To see where the transverse strain of Ni3Cu3Sn2 (Pm) comes to 0.353 % within 0.070 %, I varied the strain along [100] under uniaxial stress and calculated each case with PET-MAD-S 1.6 in UPET. The settings available to me are -2, -1, +1 and +2 %, and nothing in between.

At +2 %, the first result was −0.688 %. The value so far was too low. Since a crystal that is stretched in one direction usually shrinks across it, I knew which side to go to, and the next run at +1 % gave −0.353 %. A linear estimate from the two latest runs gives about −1.1 %. The nearest available setting is −1 %, and there the result was 0.351 %. That falls within the tolerance, so I did not need further runs. It took three runs in all.